Among 11 crystals of three elements, we look for one with a volume per atom of 22.20 Å³, to within 1.00 Å³. Candidates are calculated one after another with PBE in GPAW 26.7.0.

Known in advance for every candidate: the mean atomic mass.

```
candidate     structure  mean atomic mass (u)
BaCaAl8            Cmmm                 39.33
HfMo2N3           P-3m1                 68.74
NaBeAs         P6_3/mmc                 35.64
Mn2GaSi          Pmn2_1                 51.92
ZnPtSe2            C2/m                104.60
MgZn3O4            Pmm2                 35.56
MnAl2Te4          I-42m                 88.47
K5Sr2Sb3         I4/mmm                 73.60
RuMoSi     half-Heusler                 75.03
Al3NiRu2          P-3m1                 56.96
Cs2IF            P4/mbm                102.93
```

Among crystals of three elements, a higher mean atomic mass has mostly gone with a larger volume per atom in earlier results. The search uses this as a guide.

NaBeAs is calculated first and gives 19.16 Å³.

The value is below the target. The next candidate, BaCaAl8, has a higher mean atomic mass of 39.33 u and yields 22.56 Å³.

This is the crystal that was looked for. The search took two runs.